### Screening crystals that contain tantalum for a particular Drude plasma energy

Among 8 crystals that contain tantalum, the search is for a crystal with a Drude plasma energy of 3.43 eV, allowing 0.10 eV. Each candidate's Drude plasma energy is computed in turn with r2SCAN in VASP 6.6.1. The geometries were not optimised in these calculations but taken from an earlier relaxation with PBEsol.

The table below lists the candidates together with their Fermi velocity, as obtained in earlier calculations.

| candidate | mean Fermi velocity (×10⁵ m/s) |
|---|---|
| TaVSi2 (P-6m2) | 3.42 |
| TiTaCN (P4/mmm) | 8.35 |
| TaNbMo2 (Heusler) | 8.30 |
| TaVC2 (P-6m2) | 4.70 |
| TaW (CsCl type) | 7.07 |
| ZrTaCN (P4/mmm) | 9.33 |
| TaNbSi2 (Heusler) | 4.96 |
| TaAl2 (I4/mmm) | 5.30 |

In crystals that contain tantalum, as earlier calculations show, a higher Fermi velocity mostly coincides with a higher Drude plasma energy. The search takes this tendency as its guide.

1. The first candidate is TaNbMo2, whose Drude plasma energy comes out as 8.29 eV.
2. The last result lies above the target, which points to a crystal with a lower Fermi velocity. TaVSi2, at 3.42 ×10⁵ m/s, produces 3.42 eV.

The search is complete: TaVSi2 gives 3.42 eV, close enough to 3.43 eV. In total, two runs were needed.